For AlBAs2 (P-4m2), a lattice parameter c of 5.3877 Å is wanted, with a tolerance of 0.0010 Å. The share of B replaced by Si is changed from run to run, and the lattice parameter c is calculated each time with r2SCAN+rVV10 in the unnamed code. Runs are restricted to a fixed set of settings, namely 0, 6.25, 12.5 and 25 %.

The search is started at 12.5 %, where 5.4048 Å is obtained. This value is too high. From a single run it cannot be told in which direction to go, so a second run is made at 6.25 %. It gives 5.4052 Å. The value has moved away from the target. The setting is therefore changed in the other direction, to 25 %, where 5.3880 Å is obtained. The result is close enough to the target, 5.3877 Å, and no further runs are needed. In total, three runs were made.